The task is to find a crystal with a density of 12.604 g/cm³, within 0.400 g/cm³, among 10 crystals of space group C2/m that contain carbon. Calculations run one by one with r2SCAN in VASP.

Each candidate's mean atomic mass is known in advance:

| candidate | mean atomic mass (u) |
|---|---|
| Ta3NbC2 | 109.96 |
| ZrAl5C6 | 24.85 |
| Hf2TaNb2C5 | 78.38 |
| ZrHfW2C4 | 85.68 |
| HfTi2MoC4 | 52.28 |
| HfTa3C4 | 96.17 |
| LaCN | 54.98 |
| Ag2CO3 | 45.96 |
| NaLi3C2O6 | 13.65 |
| Ta2NbW2C5 | 88.25 |

Among crystals of space group C2/m that contain carbon, a higher mean atomic mass mostly goes with a higher density. This is known from earlier results. The search uses it to pick candidates.

1. NaLi3C2O6 is calculated first. It gives 2.242 g/cm³.
2. The value is too low, so the search moves to a higher mean atomic mass. Ta2NbW2C5 has 88.25 u, and its result is 13.462 g/cm³.
3. A straight line through the last two results puts the target at a mean atomic mass of about 82.55 u. ZrHfW2C4 comes nearest among those left, at 85.68 u. It gives 12.502 g/cm³.

The target was 12.604 g/cm³. This crystal meets it. No further candidates are needed.